Using SIESTA with WC, candidates from 8 crystals that contain silver are calculated one by one until the band gap matches 0.38 eV within 0.02 eV. Structures were not relaxed with the method used here but earlier, with HSE06.

The following table gives the mean atomic mass, which is known in advance for all candidates:

| candidate | mean atomic mass (u) |
|---|---|
| GaInAg2O4 (P2/c) | 58.0 |
| InAgSe2 (I-42d) | 95.2 |
| AlInAg2Se4 (I-4) | 84.2 |
| Ag2SO3 (P2_1/c) | 49.3 |
| InAgO2 (R-3m) | 63.7 |
| GaAgO2 (R-3m) | 52.4 |
| GaAgTe2 (I-42d) | 108.2 |
| GaInAg2O4 (P2/m) | 58.0 |

Among crystals that contain silver, earlier results show that a higher mean atomic mass mostly goes with a smaller band gap. We use this to choose the next candidate.

As a first candidate, InAgSe2 gives 0.00 eV. Too low. A lower mean atomic mass is needed, so InAgO2 (63.7 u) is next, giving 0.24 eV. Since the result is too low, we pick a crystal with a lower mean atomic mass, namely GaInAg2O4 (P2/c) (58.0 u), and get 0.37 eV. Here the search ends, since this is the crystal we wanted.